PBE0@PBE calculations in GPAW are used to find, among 9 sheets that contain hafnium, one with an ionisation energy of 6.88 eV. A result within 0.03 eV counts as a match. Candidates are calculated one by one. r2SCAN+D3(BJ) was used for the preceding structure relaxation.

Earlier calculations give the band gap of each candidate. They are listed below.

```
candidate                      form  band gap (eV)
HfSeS       turned 180°, Se over Hf          2.295
HfSe2                  single layer          2.123
Hf2Se3S                    2 layers          2.057
HfS3                   single layer          2.748
Hf3Se5S                    2 layers          2.140
ZrHf3Se8                   2 layers          1.953
HfS2                       2 layers          2.820
Zr2Hf3SeS9             single layer          2.721
ZrHf4Se10              single layer          2.070
```

The choice is guided by earlier results for sheets that contain hafnium. In these, a larger band gap mostly comes with a higher ionisation energy.

The search starts with Hf2Se3S. The result is 6.46 eV. Below the target. The search turns to HfSeS, whose band gap is 2.295 eV, a larger value. Its result is 6.62 eV. A linear estimate from the last two results gives a band gap of about 2.682 eV. The closest remaining candidate is Zr2Hf3SeS9, at 2.721 eV. The result is 7.11 eV. Search closed without a match after three runs. The results so far and the search rule put the wanted band gap between 2.295 eV and 2.721 eV. No untried candidate has a band gap in that interval. The closest result was that of Zr2Hf3SeS9, at 7.11 eV.